Which of 13 films that contain tin has a surface energy of 0.46 J/m², to within 0.05 J/m²? We calculate the surface energy one candidate at a time with LDA in SIESTA.

For each candidate the mean nearest-neighbour distance is already known from earlier calculations:

| candidate | crystal structure | film | mean nearest-neighbour distance (Å) |
|---|---|---|---|
| SnS(010) | Pnma | 4.0 Å | 2.583 |
| ZnSnN2(11-20) | P-6m2 | 5.4 Å | 2.053 |
| Sc2Ni2Sn(100) | P4/mbm | 3.5 Å | 2.443 |
| ZnSnSb2(11-20) | R3m | 6.7 Å | 2.686 |
| SnO2(110) | rutile | 10.1 Å | 2.032 |
| GeSnO4(100) | Cmmm | 9.8 Å | 1.914 |
| NaSnP(11-20) | P6_3mc | 7.7 Å | 2.632 |
| SnSiO4(010) | Cmmm | 9.7 Å | 1.841 |
| Ca2SnO4(010) | Pbam | 9.7 Å | 2.121 |
| CdSnAs2(11-20) | R-3m | 7.9 Å | 2.710 |
| GeSnSe2(110) | Cmc2_1 | 12.5 Å | 2.635 |
| Cd2SnO4(010) | Pbam | 5.0 Å | 2.089 |
| CuSn(10-10) | NiAs type | 3.6 Å | 2.515 |

The choice is guided by a trend seen in earlier results for films that contain tin: a larger mean nearest-neighbour distance mostly means a lower surface energy. The search begins with SnO2(110). Its calculated surface energy is 1.41 J/m². Too high, so we pick a larger mean nearest-neighbour distance. For GeSnSe2(110), with 2.635 Å, we get 0.43 J/m². So this is the crystal that matches the target of 0.46 J/m², and the search ends.